# Tuning the pressure to reach a chosen mean nearest-neighbour distance for WMo7N8 (Cm)

For WMo7N8 (Cm), the question was which pressure would bring the mean nearest-neighbour distance to 2.1486 Å, within 0.0006 Å. Runs with PBE in Quantum ESPRESSO 7.5 were made to settle it. The available settings were 0, 3, 6 and 9 GPa, and no calculations were made between or beyond them.

Starting at 0 GPa, we found 2.1526 Å.

Given a value that was too high, and given that pressure usually brings the atoms closer together, the search moved to 3 GPa. The calculation returned 2.1484 Å. With the result inside the tolerance around the target of 2.1486 Å, the search finished after two runs.